For NbCl3O (P4_2/mnm), the pressure giving a band gap of 2.589 eV within 0.008 eV is located with rSCAN calculations in VASP. All crystal structures were relaxed beforehand with r2SCAN+D3(BJ). Calculations are available only at 0, 1.5, 3 and 4.5 GPa.

The calculation at 1.5 GPa comes first and gives 2.643 eV.

Too high, but with one run the direction is unknown. A second run at 4.5 GPa gives 2.545 eV.

A linear estimate from the last two runs puts the target at about 3.2 GPa. The nearest setting available is 3 GPa, which gives 2.591 eV.

The target of 2.589 eV is thus met within tolerance, after three runs.